Using MACE-MPA-0 in MACE, we calculate the density of 13 crystals that contain vanadium in sequence until one reaches 5.36 g/cm³ within 0.20 g/cm³.

For all candidates, the mean atomic mass is available beforehand:

```
candidate         structure  mean atomic mass (u)
La2VMnO6             P4/mmm                    48
Hf2TiVSi4              Pmmm                    71
TaV2N3                   Cm                    54
CaVO3      cubic perovskite                    28
TaV2N3                P-6m2                    54
VS                   I4_1md                    42
VPtSi          half-Heusler                    91
V6RuGe                 Pm-3                    60
TaVO4                I4_1md                    49
V6SiAs                 Pm-3                    51
VCr4CuS8              F-43m                    41
NbVN2                    Cm                    43
VCr3B3C                Amm2                    31
```

Guided by earlier results for crystals that contain vanadium, in which the density is mostly higher where the mean atomic mass is higher, the search proceeds accordingly.

For CaVO3, the first candidate, the density comes out as 4.02 g/cm³. The value is too low. Next comes VS, with a higher mean atomic mass of 42 u, giving 5.30 g/cm³. The search concludes with this crystal, which matches the target.